For WMo (Cmm2), we search for the biaxial strain in the (001) plane that brings the density to 14.172 g/cm³ within 0.020 g/cm³. Each run is an r2SCAN calculation in VASP 6.6.1. For this question the available settings are 0, +1, +2 and +3 %. Intermediate values cannot be run.

At 0 %, the first calculation gives 14.665 g/cm³. The result so far is too high, and stretching a crystal usually lowers its density. On that basis the search continues with +1 %, which returns 14.504 g/cm³.

From the last two runs, a linear estimate gives about +3.1 %. At +3 %, the nearest available setting, the result is 14.180 g/cm³. That is close enough to the target of 14.172 g/cm³, and the search stops after three runs.